Which of the crystals that contain zinc meets a set Young's modulus

Target: a Young's modulus of 105.42 GPa, within 7.00 GPa, from a pool of 13 crystals that contain zinc. Each run covers one candidate, using SevenNet-0+D3(BJ) in SevenNet 0.13.0. From earlier calculations, the volume per atom of every candidate is already known:

```
candidate,volume per atom (Å³)
ZnCdSiGeO6 (R3),10.35
Mg4ZnCdO6 (P-3m1),10.08
MnZnCd2Te4 (Cm),31.74
MgZnF4 (P-42_1m),11.53
Zn2PbO4 (spinel),12.57
ZnAlAsSe (R3m),22.64
ZnBe2Cd3Se6 (P1),23.17
ZnBe5O6 (Cm),7.63
ZnGaTlO4 (R3m),12.57
MgZnCd2Se4 (P3m1),26.47
ZnAl2SiAs4 (I-42m),22.25
ZnBeCdTe3 (P3m1),27.89
Mg10ZnCdO12 (P-1),9.73
```

For crystals that contain zinc, earlier results mostly pair a larger volume per atom with a lower Young's modulus. Candidates are picked with this in mind.

Starting from MgZnCd2Se4, the calculated Young's modulus is 35.03 GPa. The value lies below the target. Next is ZnAlAsSe, whose volume per atom of 22.64 Å³ is smaller, and it gives 68.42 GPa. With the result too low, we turn to ZnAl2SiAs4, which has a smaller volume per atom (22.25 Å³). Result: 69.98 GPa. Since the result falls short, the next pick has a smaller volume per atom: Zn2PbO4 at 12.57 Å³, yielding 82.46 GPa. Below target, so we choose a smaller volume per atom. Mg4ZnCdO6 (10.08 Å³) gives 192.16 GPa. Too high. Moving to a larger volume per atom, we try MgZnF4 (11.53 Å³) and get 105.71 GPa. This crystal is the one sought, so the search ends after six runs.